We sought the strain along [001] under uniaxial stress at which the mean nearest-neighbour distance of YTaGe2O8 (I-4m2) reaches 1.841 Å, within 0.001 Å, using CHGNet 0.3.0 calculations in the chgnet package. The accessible settings are restricted to 0, +1.5, +3 and +4.5 %.

We started at 0 % and obtained 1.835 Å. So far the result is too low. It is known that stretching a crystal usually moves its atoms apart. The search therefore moves to +1.5 %. There the value is 1.838 Å. A linear estimate from the last two runs places the target near +3.0 %. We used the nearest available setting, +3 %, and obtained 1.842 Å. This lies within the tolerance of the target value. No further runs are needed.